Among 8 crystals of space group Immm that contain oxygen, the aim is to find one with a band gap of 2.162 eV, within 0.090 eV, calculating one candidate at a time with SCAN in VASP. Listed in the following table is the mean nearest-neighbour distance of each candidate, as obtained in earlier calculations.

| candidate | mean nearest-neighbour distance (Å) |
|---|---|
| K2MgO2 | 2.26 |
| SiGeSn2O8 | 1.86 |
| Si3SnO8 | 1.80 |
| K2PdO2 | 2.27 |
| Ba2CuO3 | 2.19 |
| Nb3WO8 | 1.99 |
| K2ZnO2 | 2.26 |
| SiSn3O8 | 1.90 |

Within crystals of space group Immm that contain oxygen, earlier results show that the band gap is mostly smaller where the mean nearest-neighbour distance is larger. This tendency guides the selection.

A first calculation for K2ZnO2 yields 0.777 eV. Since the value is too low, a crystal with a smaller mean nearest-neighbour distance is chosen next. This is Nb3WO8, with 1.99 Å, and it gives 0.000 eV. The result for Nb3WO8 moved away from the target, against the rule of thumb, so mean nearest-neighbour distance is not all that counts. The search continues. To bring the value up, the next candidate is Si3SnO8, whose mean nearest-neighbour distance is smaller at 1.80 Å. The result is 4.494 eV. The last two results, joined by a straight line, point to a mean nearest-neighbour distance of about 1.90 Å. With 1.90 Å, SiSn3O8 comes closest of the remaining candidates. Its result is 2.205 eV. The tolerance is satisfied, which identifies this crystal as the one the search was looking for.